### How to set the biaxial strain in the (001) plane so that SrTe (rock salt) reaches a chosen band gap

To find the biaxial strain in the (001) plane that brings the band gap of SrTe (rock salt) to 1.57 eV (within 0.01 eV), I ran a series of PBEsol calculations with ABINIT. You can't pick an arbitrary value here. Runs are possible only at -1.6, -0.8, 0, +0.8 and +1.6 %.

The run at 0 % is the starting point, and it yields 1.54 eV. This falls short of the target. To find out which way to move, the next run is at +1.6 %, and it comes out at 1.60 eV. From the last two results, a straight line hits the target at roughly +0.80 %. The nearest setting, +0.8 %, gives 1.57 eV. The result is within the tolerance around the target, which ends the search after three runs.